We seek, among 11 crystals of three elements, one with a maximum zone-centre phonon frequency without LO shift of 449.40 cm⁻¹ (tolerance 10.00 cm⁻¹). Candidates are calculated one by one with PET-OMat-S in UPET. From earlier calculations, the bulk moduli of the candidates are as follows.

| candidate | structure | bulk modulus (GPa) |
|---|---|---|
| ZrRu2Si2 | I4/mmm | 185.78 |
| BaTiO3 | cubic perovskite | 160.02 |
| TiAl6W | P4/mmm | 121.22 |
| CdNiSn2 | P-3m1 | 63.71 |
| Zn6Ni5Au | Pmmm | 141.87 |
| CdCo4O5 | I-4m2 | 116.75 |
| TiTa5C6 | P-3m1 | 304.07 |
| PrRu3C2 | P6/mmm | 239.61 |
| CoIr2Ru2 | R3m | 277.22 |
| Sc2Ag2Sn | P4/mbm | 77.68 |
| TlMo3N | Pm-3m | 222.02 |

Earlier results for crystals of three elements show that those with a higher bulk modulus mostly have a higher maximum zone-centre phonon frequency without LO shift. This guides the choice.

Starting with PrRu3C2, the calculated maximum zone-centre phonon frequency without LO shift is 584.68 cm⁻¹.

The value is too high. Moving to a lower bulk modulus, ZrRu2Si2 (185.78 GPa) gives 475.66 cm⁻¹.

A straight line through the last two results puts the target at a bulk modulus of about 172.81 GPa. Of those left, BaTiO3 is nearest (160.02 GPa) and gives 452.49 cm⁻¹.

That matches the target within the tolerance, and the search is complete after three runs.